Out of 15 crystals of two elements, which has a density of 11.4 g/cm³, within 0.5 g/cm³? I computed candidates one after another with PET-OMAD-S in UPET 0.3.1.

Known mean atomic mass of each candidate:

| candidate | mean atomic mass (u) |
|---|---|
| NbW (P3m1) | 138 |
| BiSb3 (R3m) | 144 |
| Cd7Pd (Pmm2) | 112 |
| BaCl2 (P-62m) | 69 |
| IrMo (Pmma) | 144 |
| CaP3 (C2/m) | 33 |
| AgPb (P4/mmm) | 158 |
| NbMo (CsCl type) | 94 |
| Si9Ge (Imm2) | 33 |
| ZnSe2 (Pa-3) | 74 |
| WO3 (P4/ncc) | 58 |
| IrPb (P6/mmm) | 200 |
| NiCu2 (Immm) | 62 |
| Au8S (F-43m) | 179 |
| NbAg (Pmma) | 100 |

Earlier results for crystals of two elements show that a higher mean atomic mass mostly goes with a higher density, which guides the choice here.

First up: Au8S, giving 15.7 g/cm³. Too high. A lower mean atomic mass should help, so BiSb3 (144 u) comes next and yields 7.7 g/cm³. Linear estimate: the target sits at a mean atomic mass near 160 u. Of the remaining candidates, AgPb (158 u) is closest, giving 11.5 g/cm³. So this one matches 11.4 g/cm³, and the search ends here.